## Selecting among nitrogen-doped crystals by maximum gap near the Fermi level

This section looks for one among 9 nitrogen-doped crystals with a maximum gap near the Fermi level of 2.907 eV, within 0.080 eV. Candidates are calculated one at a time with PBE in VASP. The table below lists the change in volume per atom of each candidate. These values come from earlier calculations.

```
candidate   crystal structure                     defect  change in volume (%)
LaBO3                  P2_1/m  N-doped, cell of 30 atoms                   0.6
MgZnO2                  P-4m2  N-doped, cell of 32 atoms                   0.6
SrCu2O2              I4_1/amd  N-doped, cell of 30 atoms                   0.4
AlGa3P4                  Amm2  N-doped, cell of 32 atoms                  -3.2
ZnO               zinc blende  N-doped, cell of 32 atoms                  -0.2
LaClO                  P4/nmm  N-doped, cell of 24 atoms                   0.8
Mg3Zn2CdO6               P3m1  N-doped, cell of 36 atoms                  -0.3
HfSi4C5                   I-4  N-doped, cell of 40 atoms                  -0.5
SiGeO4                     C2  N-doped, cell of 36 atoms                   0.5
```

The choice is guided by earlier results. For nitrogen-doped crystals, those with a larger change in volume per atom mostly show a larger maximum gap near the Fermi level. N-doped ZnO is the first candidate. Its maximum gap near the Fermi level is 0.535 eV. This lies below the target. A crystal with a larger change in volume per atom is tried next: N-doped LaClO, at 0.8 %. The result is 2.888 eV. This crystal is the one sought. The search took two runs.